Biaxial strain in the (010) plane as a means of setting the density of states at the Fermi level of TiWO4 (Cmmm)

Calculations with PBEsol in VASP are used to locate the biaxial strain in the (010) plane at which the density of states at the Fermi level of TiWO4 (Cmmm) reaches 0.592 states/eV per atom to within 0.005 states/eV per atom. Prior to these calculations, the structures were relaxed with PBE. Runs are limited to -2, -1, 0, +1 and +2 %, and no intermediate settings are available.

We begin at 0 %, which gives 0.627 states/eV per atom. As the result is too high and the direction of change is not yet known, a second calculation follows at -1 %. It yields 0.606 states/eV per atom.

A linear estimate from the last two results places the target near -1.7 %. We therefore run at -2 %, the closest available setting, and obtain 0.590 states/eV per atom. This lies within the tolerance, and the search is complete after three runs in total.